## Biaxial strain in the (100) plane as a control on the density of ZnWO4 (P2/c)

My aim in this section is to find the biaxial strain in the (100) plane at which ZnWO4 (P2/c) attains a density of 7.812 g/cm³, to within 0.020 g/cm³. The calculations were done with PBE, using CP2K. The available data are limited to the settings -2, -1, 0, +1 and +2 %.

A first calculation at +1 % yields 7.549 g/cm³. The search has so far produced a value that is too low. As stretching a crystal usually lowers its density, the setting to try next is 0 %. Its result is 7.635 g/cm³. Drawing a straight line through the two most recent points, I expect the target at about -2.1 %. The nearest setting I can use is -2 %, giving 7.806 g/cm³. That is close enough to 7.812 g/cm³, and the search is complete.